For CdSi2SnO6 (C2/c), we want the biaxial strain in the (001) plane that gives a mean nearest-neighbour distance of 1.7572 Å within 0.0007 Å. Calculations with SevenNet-l3i5 in SevenNet 0.13.0 settle this. Only the settings -2.4, -1.2, 0, +1.2 and +2.4 % are available for runs.

Our first run is at 0 %. It yields 1.7694 Å.

So far the result is too high, and stretching a crystal usually moves its atoms apart. That points to −1.2 % as the next setting. It gives 1.7631 Å.

From the last two runs, a linear estimate places the target at about −2.3 %. At −2.4 %, the nearest available setting, we obtain 1.7570 Å.

That is close enough to the target of 1.7572 Å, and the search stops.